Target: an effective hole mass of 3.99 mₑ, give or take 0.10 mₑ. Candidates: 13 crystals that contain germanium. Method: PBE in GPAW 26.7.0, one crystal per run. All structures were first relaxed with PBEsol. The calculations here then started from them.

Known minimum direct gaps of the candidates, from earlier calculations:

| candidate | minimum direct gap (eV) |
|---|---|
| Cs2Ge2Br3Cl3 (P4mm) | 0.5 |
| ZnGeP2 (I-42d) | 1.4 |
| ZrGeO4 (Cmmm) | 1.4 |
| Mg2SiGeN4 (P2_1) | 3.7 |
| SiGe2SnO8 (Pmmm) | 1.6 |
| Ge2N2O (Imm2) | 3.2 |
| SiGe2SnO8 (Cmm2) | 1.8 |
| Li2GeN2 (I4/mmm) | 2.4 |
| Hf2GeO6 (C2) | 4.3 |
| ZrSi2GeO8 (Pm) | 1.6 |
| Zn4SiGeO8 (I-4) | 2.5 |
| MgGeO3 (C2/m) | 3.0 |
| CdGeP2 (I-42d) | 0.9 |

Earlier results for crystals that contain germanium show that those with a larger minimum direct gap mostly have a larger effective hole mass. That guides the choice here.

Cs2Ge2Br3Cl3 first. Its effective hole mass is 0.07 mₑ.

The result is below the target, so we move to a larger minimum direct gap. Hf2GeO6 has 4.3 eV and gives 3.96 mₑ.

Hf2GeO6 gives 3.96 mₑ, which meets the target of 3.99 mₑ. That took two runs.